Which biaxial strain in the (110) plane gives GeC (zinc blende) a mean nearest-neighbour distance of 1.979 Å, to within 0.002 Å? WC runs in SIESTA 5.4.2 settle this. The accessible settings are limited to -2.25, -1.5, -0.75 and 0 %.

At 0 % the first run gives 1.991 Å. The result so far is too high. As stretching a crystal usually moves its atoms apart, the search moves to -1.5 %, which yields 1.968 Å. The last two runs give a linear estimate of about -0.78 %. At -0.75 %, the nearest available setting, the result is 1.979 Å. The result is close enough to 1.979 Å, and the search is complete after three runs.